**Searching among crystals with the rock-salt structure for a prescribed volume per atom**

Using MS2 in GPAW, we calculate the volume per atom of 10 crystals with the rock-salt structure in sequence until one reaches 7.9 Å³ within 0.9 Å³. Known values of mean atomic mass for the candidates are as follows.

| candidate | mean atomic mass (u) |
|---|---|
| GeAs | 73.8 |
| PbTe | 167.4 |
| ScP | 38.0 |
| KBr | 59.5 |
| SnSb | 120.2 |
| GeS | 52.3 |
| HgSe | 139.8 |
| AgI | 117.4 |
| ScN | 29.5 |
| LiH | 4.0 |

Guided by earlier results for crystals with the rock-salt structure, in which the volume per atom is mostly larger where the mean atomic mass is higher, the search proceeds accordingly. First, PbTe is calculated, yielding 33.3 Å³. The value is too high. Next comes LiH, with a lower mean atomic mass of 4.0 u, giving 7.9 Å³. With the target of 7.9 Å³ met, this crystal is the one sought, found after two runs.